One candidate at a time, calculations with rVV10 in the unnamed plane-wave code determine the volume per atom until one of 8 crystals of two elements gives 27.5 Å³ within 0.4 Å³.

Below, the table shows the mean atomic mass of each candidate, available beforehand.

```
candidate	structure	mean atomic mass (u)
PbO	P6_3mc	111.6
SrO	rock salt	51.8
GeS2	Ibam	45.6
TaSe2	P6_3/mmc	113.0
P2Te3	C2/m	88.9
SnTe	Pnma	123.2
Nb2O5	C2/m	38.0
Ga2Se3	Pnma	75.3
```

For crystals of two elements, earlier results link a higher mean atomic mass to a larger volume per atom in most cases. The choice of the next candidate follows this trend.

Starting with SnTe, the search obtains 34.1 Å³. The value is too high, so P2Te3, with a lower mean atomic mass of 88.9 u, comes next and gives 27.2 Å³. The search ends here, after two runs, with this crystal as the answer.